The task is to find a crystal with a longitudinal speed of sound of 4.352 km/s, within 0.100 km/s, among 12 crystals of the CsCl type. Calculations run one by one with PET-OMat-S in UPET. The table lists the mean atomic mass of all candidates, known beforehand.

<table>
<tr><th>candidate</th><th>mean atomic mass (u)</th></tr>
<tr><td>AlCo</td><td>42.96</td></tr>
<tr><td>TiNi</td><td>53.28</td></tr>
<tr><td>CoSn</td><td>88.82</td></tr>
<tr><td>LuHg</td><td>187.78</td></tr>
<tr><td>LuRu</td><td>138.02</td></tr>
<tr><td>RuGe</td><td>86.85</td></tr>
<tr><td>AlRh</td><td>64.95</td></tr>
<tr><td>GaFe</td><td>62.78</td></tr>
<tr><td>InCo</td><td>86.88</td></tr>
<tr><td>GaCo</td><td>64.33</td></tr>
<tr><td>CePt</td><td>167.60</td></tr>
<tr><td>HfZn</td><td>121.94</td></tr>
</table>

The search relies on earlier results for crystals of the CsCl type. In these, the longitudinal speed of sound is mostly lower where the mean atomic mass is higher.

First: LuRu. Result: 3.833 km/s. The result is below the target. HfZn has a lower mean atomic mass (121.94 u) and is tried next. It gives 3.891 km/s. That is too low. Next comes a crystal with a lower mean atomic mass: CoSn, at 88.82 u. It gives 3.835 km/s. The rule of thumb fails for CoSn. Other factors besides the mean atomic mass matter. The search continues. Being too low, this value points to a crystal with a lower mean atomic mass. AlRh, with 64.95 u, is calculated next and gives 6.260 km/s. Drawing a straight line through the last two results gives a mean atomic mass of about 83.73 u. RuGe, at 86.85 u, is the nearest candidate left. Its result is 5.298 km/s. Too high. So the next pick has a higher mean atomic mass. InCo, with 86.88 u, gives 4.383 km/s. This is the crystal that was looked for. The search ends here.